For Cu3Sn (P6_3/mmc), the strain along [1-100] under uniaxial stress giving a density of 9.195 g/cm³ within 0.005 g/cm³ is searched for, using PBEsol as implemented in the unnamed plane-wave code. The settings considered here are restricted to -1.5, 0, +1.5 and +3 %.

Starting at 0 %, the calculation gives 9.272 g/cm³.

It is known that stretching a crystal usually lowers its density. With the current value too high, the calculation was therefore repeated at +3 %, which yielded 9.196 g/cm³. With this value, the target of 9.195 g/cm³ is met within the tolerance, so the search was ended after two runs.